This search asks at which strain along [111] under uniaxial stress TiC (rock salt) reaches a volume per atom of 10.131 Å³, within 0.005 Å³. VASP 6.6.1 with PBE supplies the values. The available runs use -1.5, -1, -0.5 and 0 %, and nothing lies in between.

Starting at -1.5 %, we find 10.093 Å³. The current result is too low. Since stretching a crystal usually gives it more volume, the next run moves to -0.5 %, which gives 10.146 Å³. Drawing a straight line through the last two results, we expect the target at about -0.78 %. The closest setting we can use is -1 %, which yields 10.119 Å³. Since 10.131 Å³ falls between the results of the adjacent settings -1 % and -0.5 %, and both lie outside the tolerance, no setting succeeds. The nearest is -1 % with 10.119 Å³. A linear estimate puts the target at roughly -0.78 %.